Setting share of S replaced by Te to reach a chosen density in GeS (rock salt)

At which share of S replaced by Te does the density of GeS (rock salt) reach 4.7 g/cm³, within 0.1 g/cm³? This is determined here through RPBE calculations in GPAW 26.7.0. Only the settings 0, 25, 50, 75 and 100 % are accessible to the calculations.

The search begins at 75 %, which gives 5.6 g/cm³. A second run is needed to find the direction, the first value being too high. It is made at 100 % and gives 6.0 g/cm³.

A linear estimate from the last two results places the target near 19 %. At 25 %, the closest setting available, the value is 4.7 g/cm³. The value is sufficiently close to the target of 4.7 g/cm³, and the search is complete after three runs.

For reference, every run from the preceding account is given below in the sequence in which it was made.

```json
[
  {"share replaced (%)": 75, "density (g/cm³)": 5.6},
  {"share replaced (%)": 100, "density (g/cm³)": 6.0},
  {"share replaced (%)": 25, "density (g/cm³)": 4.7}
]
```